# Workflow record: mean nearest-neighbour distance of FeB2 (P6/mmm) controlled by strain along [0001] under uniaxial stress

The aim was to find the strain along [0001] under uniaxial stress at which the mean nearest-neighbour distance of FeB2 (P6/mmm) reached 1.900 Å, within 0.001 Å. Calculations with CHGNet 0.3.0 in the chgnet package were used to answer this. Only the settings -2.4, -1.2, 0, +1.2 and +2.4 % were available for the runs.

Starting at 0 %, the calculated value was 1.905 Å. The result was too high. With only one point, the direction was unknown, so -1.2 % was tried next, and it gave 1.907 Å. A linear estimate from the last two runs put the target at about +3.0 %, so the next run was made at the nearest available setting, +2.4 %. It gave 1.900 Å. The result lay close enough to the target of 1.900 Å, so the search stopped here.